**Value of strain along [0001] under uniaxial stress giving a required density for Ga2InAu2 (P6_3/mmc)**

The density of Ga2InAu2 (P6_3/mmc) is to reach 10.759 g/cm³, within 0.005 g/cm³, by choice of the strain along [0001] under uniaxial stress. Runs use PBEsol in GPAW. Runs are possible only at the following settings: 0, +1, +2 and +3 %.

The search starts at 0 %, with a result of 10.791 g/cm³. The current value is too high. It is known that stretching a crystal usually lowers its density. The next setting is therefore +1 %, giving 10.761 g/cm³. That is close enough to the target, so the search stops here.